**Finding the biaxial strain in the (11-20) plane at which ZnSnO3 (R3c) reaches a target density**

To find the biaxial strain in the (11-20) plane that brings the density of ZnSnO3 (R3c) to 6.766 g/cm³ (tolerance 0.009 g/cm³), we ran a series of r2SCAN calculations in VASP 6.6.1. Within this study, runs can be made at -0.75, 0, +0.75 and +1.5 % and at no other setting.

At 0 %, the initial calculation yields 6.820 g/cm³. At this stage the result was too high. It is known that stretching a crystal usually lowers its density, so +1.5 % was chosen next, giving 6.706 g/cm³. Linear estimation from the last two results places the target near +0.71 %, so we ran +0.75 %, which yields 6.762 g/cm³. Since this result is within the tolerance, no further runs were needed. In total, the search took three runs.